## Which biaxial strain in the (001) plane gives the density we want for BiS2 (C2/m)

For BiS2 (C2/m) we search for the biaxial strain in the (001) plane that gives a density of 6.31 g/cm³ within 0.02 g/cm³. Each run is a PBE+D3 calculation in CP2K 2026.2. Calculations can be done at -2, -1, 0, +1 and +2 %, and at no other setting.

The first run, at 0 %, gives 6.16 g/cm³. The value so far is too low. Since stretching a crystal usually lowers its density, the next setting to try is -1 %, which gives 6.24 g/cm³. The linear estimate from the two latest results is about -1.9 %. At -2 %, the nearest available setting, the result is 6.31 g/cm³. Target reached: -2 % gives 6.31 g/cm³, close enough to 6.31 g/cm³.